The question is which strain along [100] under uniaxial stress gives TiSi2O6 (C222) a minimum direct gap of 4.254 eV, to within 0.005 eV. I answered it with PBE calculations in VASP 6.6.1. The structures were relaxed with PBEsol beforehand. Runs are only available at -2, -1, 0, +1 and +2 %.

At 0 % the result is 4.285 eV. Too high, but one run can't show which way to move. A second run at +1 %: 4.309 eV. The last two runs, joined by a straight line, put the target near −1.3 %. The closest available, −1 %, gives 4.257 eV. This is within the tolerance, and the search is done.